Calculations with GLLB-SC, run in GPAW 26.7.0, are made one candidate at a time to find which of 15 crystals of space group Cm reaches a minimum direct gap of 1.193 eV, within 0.070 eV. These calculations start from structures that had already been relaxed with PBE+D3(BJ). For every candidate, the mean atomic mass is known in advance and given below.

| candidate | mean atomic mass (u) |
|---|---|
| Bi2Sb2Te4SeS | 128.3 |
| W2MoTeS5 | 83.5 |
| Mo4Te3SeS4 | 81.2 |
| Sb4Te4SeS | 110.8 |
| MgCdBr2Cl2 | 61.2 |
| Mo2TeSeS2 | 77.1 |
| WMo4S10 | 59.2 |
| AlInSe2 | 74.9 |
| Ga3Se2S | 66.5 |
| AlCuI3Br | 91.9 |
| Ga2TeSe | 86.5 |
| PtSn2Se4S2 | 90.3 |
| As4Se3S3 | 63.3 |
| ZrHfSe2S2 | 82.0 |
| W3MoS8 | 75.3 |

Earlier results for crystals of space group Cm show that those with a higher mean atomic mass mostly have a smaller minimum direct gap. This guides the choice of candidates. For As4Se3S3, the first candidate, the calculated minimum direct gap is 1.453 eV. Since the value is too high, we turn to Ga3Se2S, with a higher mean atomic mass of 66.5 u. The result is 1.830 eV. For Ga3Se2S, the result moved away from the target. This shows that the mean atomic mass is not the whole story. The search goes on from here. To bring the value down, the search moves to a higher mean atomic mass. With 75.3 u, W3MoS8 is chosen, and it gives 2.003 eV. The result for W3MoS8 moved away from the target, against the rule of thumb, so the mean atomic mass does not account for everything. The search goes on. Since the value is too high, we turn to Ga2TeSe, with a higher mean atomic mass of 86.5 u. The result is 1.300 eV. Next comes PtSn2Se4S2, whose mean atomic mass of 90.3 u is closest to the linear estimate of 88.2 u. Its result is 1.211 eV. That matches the target of 1.193 eV, so this is the crystal that was sought.